For Cu6Sn5 (C2/c), the biaxial strain in the (001) plane is sought at which the mean nearest-neighbour distance comes to 2.567 Å (within 0.003 Å). Calculations with LDA in the unnamed code were used for this. Apart from -3, -1.5, 0, +1.5 and +3 %, no settings are accessible to the runs.

A first calculation was made at 0 %, giving 2.550 Å. The value so far is too low. Since stretching a crystal usually moves its atoms apart, the next run uses +3 %, which gives 2.578 Å.

From a straight line through the two most recent results, the target should be met near +1.8 %. The run was made at +1.5 %, the nearest possible setting, giving 2.566 Å. That lies within the tolerance, and no further runs were needed.